## The search for a given longitudinal speed of sound among crystals that contain lithium

Which of 10 crystals that contain lithium has a longitudinal speed of sound of 6.936 km/s, within a tolerance of 0.100 km/s? To answer this, the longitudinal speed of sound of individual candidates is calculated in turn with PET-OMAD-S in UPET 0.3.1. For each candidate, the mean nearest-neighbour distance has been determined in previous calculations, as summarised in the table below.

| candidate | structure | mean nearest-neighbour distance (Å) |
|---|---|---|
| LiAlS2 | I-42d | 2.2992 |
| Li5Mg3 | Cmmm | 2.9331 |
| Li4H3I | Pm-3m | 2.5037 |
| Li3ScPd4 | Im-3m | 2.6289 |
| LiBi | P4/mmm | 3.1466 |
| LiGaGe | half-Heusler | 2.5714 |
| Li2TaAsO6 | R-3 | 1.8896 |
| Na3LiH8N4 | C2 | 1.3580 |
| NaLiSi2Ge2N6 | Cm | 1.8210 |
| LiBr | rock salt | 2.7054 |

Earlier results for crystals that contain lithium show that those with a larger mean nearest-neighbour distance mostly have a lower longitudinal speed of sound. This tendency guides the choice of candidates here.

As the first candidate, LiGaGe is calculated, yielding a longitudinal speed of sound of 4.637 km/s. Since the result falls short of the target, the next candidate is chosen with a smaller mean nearest-neighbour distance. This is NaLiSi2Ge2N6, with a mean nearest-neighbour distance of 1.8210 Å, and its calculation yields 8.305 km/s. Linear estimation from the two latest results indicates a mean nearest-neighbour distance of about 2.1011 Å. Of those remaining, LiAlS2 (2.2992 Å) is the nearest, and it gives 5.981 km/s. Drawing a straight line through the two most recent results, the target corresponds to a mean nearest-neighbour distance of roughly 2.1027 Å. Among the candidates left, Li2TaAsO6, with 1.8896 Å, lies closest, and its calculation gives 6.998 km/s. As this value is within the tolerance of the target, the search is concluded, and this crystal is the one sought.